We search for the biaxial strain in the (001) plane at which the volume per atom of TaW (Cmmm) reaches 16.89 Å³ within 0.03 Å³, computing each run with PBEsol in VASP 6.6.1. We restrict the calculations to the settings -1.2, 0, +1.2 and +2.4 %, since the setup admits no others.

We begin with a run at 0 %. It gives 16.52 Å³. The current value is too low. Since stretching a crystal usually gives it more volume, the search moves to +1.2 %, which gives 16.71 Å³. A straight line through the last two runs reaches the target at about +2.3 %. The nearest available setting is +2.4 %, and it gives 16.91 Å³. This lies within the tolerance, and the search ends after three runs.